At which pressure does the lattice parameter c of Bi2Sb2Se3S3 (R3m) reach 53.5247 Å, within 0.1000 Å? Calculations with PET-OMat-S+D3(BJ) in UPET answer this. Values are available at 0, 1, 2, 3 and 4 GPa. Other settings have no entries.

First run: at 3 GPa, 53.9546 Å.

The current value is too high. The next setting is 4 GPa, because pressure usually shortens the lattice parameters. The result is 53.4966 Å.

This matches the target of 53.5247 Å within the tolerance. The search stops after two runs.